**Screening crystals of space group R3m for a target minimum optical phonon frequency**

The task is to identify, among 12 crystals of space group R3m, one with a minimum optical phonon frequency of 43.0 cm⁻¹ within 2.0 cm⁻¹. Calculations with PBEsol in VASP are carried out for one candidate at a time.

The candidates and their volumes per atom, as known from earlier calculations, are summarised below.

| candidate | volume per atom (Å³) |
|---|---|
| LiAlSe2 | 22.786 |
| LiAlS2 | 19.465 |
| RbBrO3 | 17.640 |
| TiMoN | 11.955 |
| LiAlTe2 | 29.164 |
| MnInBr3 | 28.913 |
| InTlP2 | 26.245 |
| In5As4P | 27.671 |
| GaTlAsP | 24.837 |
| AlBSb2 | 23.448 |
| ScCdSbS | 29.284 |
| CdSiTeC | 21.749 |

Earlier results for crystals of space group R3m show that those with a larger volume per atom mostly have a lower minimum optical phonon frequency, and this guides the choice of candidates. The search started from ScCdSbS, for which the calculated minimum optical phonon frequency is 25.9 cm⁻¹. The last result is too low, so a crystal with a smaller volume per atom was taken next: In5As4P, with a volume per atom of 27.671 Å³. It gave 31.0 cm⁻¹. The last two results, taken on a straight line, point to a volume per atom of approximately 23.876 Å³. This is best matched among the remaining crystals by AlBSb2, with 23.448 Å³. The result was 55.1 cm⁻¹. From a linear estimate through the last two points, a volume per atom of about 25.568 Å³ is expected to meet the target. InTlP2, with 26.245 Å³, lies closest, and it gave 43.2 cm⁻¹. This crystal is therefore the one sought, and the search is concluded after four runs.